# TaNbN (P31m): finding the share of N replaced by C that gives the wanted density

This report tracks a search: we vary the share of N replaced by C for TaNbN (P31m) until its density reaches 11.409 g/cm³ within 0.020 g/cm³, calculating with PET-MAD-S 1.6 in UPET. At present the workflow accepts just the settings 0, 33.3, 66.7 and 100 %.

Our first run uses 66.7 % and returns 11.534 g/cm³.

We are above the target, but one result cannot show the direction. A second run at 100 % gives 11.409 g/cm³.

The value is close enough to 11.409 g/cm³, so no further runs follow.